Target work function: candidates among films with (11-20) faces

We search 10 films with (11-20) faces for a work function of 4.9 eV, allowing 0.1 eV. The work function of each candidate is computed separately with PBE in Quantum ESPRESSO 7.5. Known values of the mean nearest-neighbour distance, from earlier calculations, are as follows:

| candidate | crystal structure | film | mean nearest-neighbour distance (Å) |
|---|---|---|---|
| Hf3N2(11-20) | R3m | 6.4 Å | 2.107 |
| NbP(11-20) | WC type | 11.6 Å | 2.510 |
| IrRu(11-20) | WC type | 8.2 Å | 2.591 |
| Co2Cu5Pt7(11-20) | – | 10 Å, Co at the surface | 2.591 |
| TiNb2MoN4(11-20) | P-6m2 | 4.4 Å | 2.039 |
| CaSi2(11-20) | CdI2 type | 9.7 Å | 2.631 |
| FeSb(11-20) | NiAs type | 4.0 Å | 2.542 |
| Al3Ir(11-20) | P6_3/mmc | 4.3 Å | 2.522 |
| Sc3InN4(11-20) | R-3m | 4.9 Å | 2.188 |
| AuPd(11-20) | R-3m | 7.2 Å | 2.778 |

In earlier results for films with (11-20) faces, the mean nearest-neighbour distance and the work function mostly rose together, with a larger mean nearest-neighbour distance matching a larger work function. This informs which candidate comes next.

The first candidate is Hf3N2(11-20), and its work function comes out as 3.6 eV. The result falls short of the target. We move to a larger mean nearest-neighbour distance and take AuPd(11-20) (2.778 Å), which yields 4.9 eV. This is within the tolerance, so this crystal is the one sought.